Calculations with PBE in GPAW 26.7.0 are carried out at several values of the pressure until the mean nearest-neighbour distance of SiGeO4 (P2_12_12) lies within 0.001 Å of 1.823 Å. Results can be obtained at 0, 2, 4 and 8 GPa and at no other setting.

The initial run is made at 4 GPa and gives 1.819 Å. It is known that pressure usually brings the atoms closer together. With the current value too low, the appropriate next setting is therefore 0 GPa, giving 1.828 Å. A straight line through the last two runs reaches the target at about 2.2 GPa. The nearest available setting, 2 GPa, gives 1.823 Å. This falls within the tolerance of the target, so the search ends.